Which of 14 crystals of three elements has a mean nearest-neighbour distance of 2.4454 Å, within 0.0300 Å? The mean nearest-neighbour distance is calculated for one candidate at a time with r2SCAN in GPAW. The mean atomic mass of each candidate is already known and is listed below.

```
candidate  structure  mean atomic mass (u)
BaAlPb         P-6m2                 123.8
ZrWC            P3m1                  95.7
FeRe2B2       P4/mbm                  90.0
Cs2TiCl6       Fm-3m                  58.5
Nb3AsP2           C2                  69.3
MgCu3O4        Pm-3m                  34.9
MgTi4O8         R-3m                  26.4
TlAuSe2        I-4m2                 139.8
In5As3P2          C2                  86.1
Ga2CdSe4         I-4                  81.1
Rb2PtSi2       P-3m1                  84.4
Rh6WMo         P-6m2                 112.2
Cd4Sb2Se       P-6m2                 110.3
Ga3In5Au4      P-43m                 130.9
```

Among crystals of three elements, a higher mean atomic mass has in earlier results mostly gone together with a larger mean nearest-neighbour distance. The search makes use of this tendency.

1. Calculation begins with Cd4Sb2Se, which gives 2.7270 Å.
2. The value lies above the target. Moving to a lower mean atomic mass, the next choice is Ga2CdSe4 (mean atomic mass: 81.1 u), with the result 2.4581 Å.

With this result inside the tolerance, the crystal is identified and the search stops.